Among 9 crystals that contain tellurium, one with an effective electron mass of 0.36 mₑ (tolerance 0.01 mₑ) is wanted. Candidates are calculated singly with WC in GPAW. The geometries used here were relaxed with PBEsol in a separate step.

Previous calculations provide the minimum direct gap of every candidate, as listed below.

| candidate | structure | minimum direct gap (eV) |
|---|---|---|
| Zn6TeS5 | P31m | 1.678 |
| ZnCd2Te2Se | I-4m2 | 0.572 |
| Zn6Te3Se2S | Pm | 0.918 |
| MgPbTeSe | P3m1 | 1.342 |
| MgZn2Te3 | P3m1 | 1.281 |
| Zn4Te2SeS | Cm | 0.823 |
| Ba2InSbTe5 | Cmc2_1 | 0.791 |
| SrTe | rock salt | 2.393 |
| NaAsTeSe | R3m | 1.219 |

Earlier results for crystals that contain tellurium show that those with a larger minimum direct gap mostly have a larger effective electron mass. This guides the choice of the next candidate.

Starting with Zn6Te3Se2S, we obtain an effective electron mass of 0.10 mₑ. The value falls short. SrTe, with a larger minimum direct gap of 2.393 eV, is tried next and gives 0.36 mₑ. The search therefore ends here, with this crystal as the one sought.